Searching crystals of space group R-3 that contain fluorine for a target minimum direct gap

This entry looks for a minimum direct gap of 2.2 eV, to within 0.2 eV, among 10 crystals of space group R-3 that contain fluorine, calculating one candidate at a time with PBEsol in GPAW 26.7.0.

The table below collects the volume per atom of each candidate, known from previous calculations.

```
candidate  volume per atom (Å³)
CsBiF6                     19.0
CdSnF6                     15.2
MgZrF6                     15.9
CdPtF6                     13.8
MgTiF6                     14.3
KAsF6                      14.3
CaSnF6                     17.5
ZnPtF6                     12.3
NaAsF6                     14.5
MgHfF6                     15.9
```

Earlier results for crystals of space group R-3 that contain fluorine show that those with a larger volume per atom mostly have a larger minimum direct gap. This guides the choice among the candidates.

Starting with CdSnF6, the result is 3.9 eV.

The result lies above the target, so the search moves to a smaller volume per atom. CdPtF6, at 13.8 Å³, gives 2.2 eV.

That matches the target within tolerance, and the search ends with this crystal.